Using PBEsol in the unnamed code, I look for the biaxial strain in the (111) plane at which Y2Ti2O7 (Fd-3m) reaches a density of 5.05 g/cm³, within 0.01 g/cm³. Runs are available at -1.6, -0.8, 0, +0.8 and +1.6 % and at no other settings.

I start at +0.8 % and obtain 5.00 g/cm³.

So far the result is too low. Because stretching a crystal usually lowers its density, the next run used -0.8 %. It gives 5.10 g/cm³.

A straight line through the last two runs reaches the target at about 0.00 %. The nearest available setting is 0 %, which gives 5.05 g/cm³.

The value is close enough to 5.05 g/cm³, so I end the search after three runs.